The goal is a bulk modulus of 63.17 GPa, within 1.00 GPa, for InSb (zinc blende), and the setting we vary is the share of Sb replaced by P. All runs use MACE-MPA-0+D3(BJ) in MACE 0.3.16. Only the settings 0, 25, 50, 75 and 100 % are available for runs, so the search is limited to these.

A first run at 50 % comes out at 53.63 GPa. Because the result is too low and the trend is not yet known, a second calculation follows at 75 %, with 63.72 GPa. That is close enough to the target of 63.17 GPa, and no further runs are needed.